Finding which of the 10 crystals that contain iodine has a band gap of 1.198 eV, within 0.080 eV, meant calculating the candidates one after the other, which I did with PBEsol in GPAW 26.7.0. Each candidate's mean nearest-neighbour distance was already available from earlier calculations, and the table below lists them.

| candidate | structure | mean nearest-neighbour distance (Å) |
|---|---|---|
| CsRbGeI6 | F-43m | 3.039 |
| CsPbIBr2 | P4/mmm | 3.223 |
| Tl3IBr2 | P-6m2 | 3.303 |
| In3IO4 | P4/mmm | 2.307 |
| CsCdI2Br | Pmm2 | 3.061 |
| InCuI4 | R-3m | 2.894 |
| Na3I2Br | P4/mmm | 3.356 |
| ScSnSe2I | I-4m2 | 2.735 |
| CaCdAsI | P-6m2 | 2.897 |
| Na3I2Br | P-3m1 | 3.101 |

Among crystals that contain iodine, a larger mean nearest-neighbour distance has mostly gone with a larger band gap in earlier results, which helped decide which candidate to try.

The search began with InCuI4, at 0.000 eV. That is too low, so next I took a crystal with a larger mean nearest-neighbour distance: CsPbIBr2, whose mean nearest-neighbour distance is 3.223 Å. It gave 1.180 eV. This is therefore the crystal the search was meant to find, reached after two runs.